The question is which of 10 films that contain lithium has an ionisation energy of 5.474 eV, to within 0.100 eV. The ionisation energy is calculated for one candidate at a time with VASP at the LDA level. For each candidate the band gap has been computed before, and the results are set out here.

```
candidate        crystal structure                   film  band gap (eV)
LiBSe2(11-20)                 P3m1                  3.5 Å            2.2
LiZnSb(11-20)               P6_3mc                  4.3 Å            0.9
LiNb2HO6(0001)                   –  9 Å, H at the surface            3.4
SrLiSb(010)                   Pnma                  9.5 Å            1.0
LiGaO2(11-20)                 R-3m                  8.7 Å            2.6
Li3Sb(11-20)              P6_3/mmc                  9.1 Å            0.7
LiBeAs(001)                 P4/nmm                 18.2 Å            1.0
LiSi2N3(110)                Cmc2_1                  9.1 Å            3.6
LiNbO3(0001)                   R-3                  9.2 Å            4.0
Li3AlGa2O6(100)               C2/m                  8.6 Å            2.1
```

In earlier results for films that contain lithium, the band gaps and ionisation energies have mostly risen together, a larger band gap usually meaning a higher ionisation energy. The selection follows this pattern.

The first candidate is Li3Sb(11-20), whose ionisation energy comes out at 4.189 eV. The value lies below the target, and Li3AlGa2O6(100), whose band gap of 2.1 eV is larger, is tried next. The result is 5.507 eV. This is the crystal that was sought, and the search ends after two runs.